Finding the pressure that gives CoCuAg (Imm2) a wanted lattice parameter a

The question here is which pressure gives CoCuAg (Imm2) a lattice parameter a of 2.6971 Å, within 0.0030 Å. We calculate the lattice parameter a with EAM, using LAMMPS. Only the settings 0, 3, 6 and 9 GPa are open to us for calculations.

We start at 0 GPa and obtain 2.7336 Å. The current value is too high, and pressure usually shortens the lattice parameters. The next setting is therefore 3 GPa. It returns 2.7162 Å. The last two runs suggest, by a straight line, that the target lies at about 6.3 GPa. We therefore run at 6 GPa, the closest available choice, and get 2.6975 Å. Since the value is within the tolerance, the search ends.